**Which biaxial strain in the (0001) plane brings the band gap of LaCl3 (P6_3/m) to a set value**

At which biaxial strain in the (0001) plane does LaCl3 (P6_3/m) have a band gap of 4.110 eV, within 0.004 eV? To find out, we run PBEsol calculations in VASP 6.6.1 at several settings. Here the available settings are -4.5, -3, -1.5 and 0 %, and results exist for no others.

A first calculation at -4.5 % yields 4.123 eV.

We started at one end of the available settings, and the value there is too high. Only the settings on the opposite side can help, so the next run uses -3 % and yields 4.112 eV. With this result inside the tolerance, the search is finished.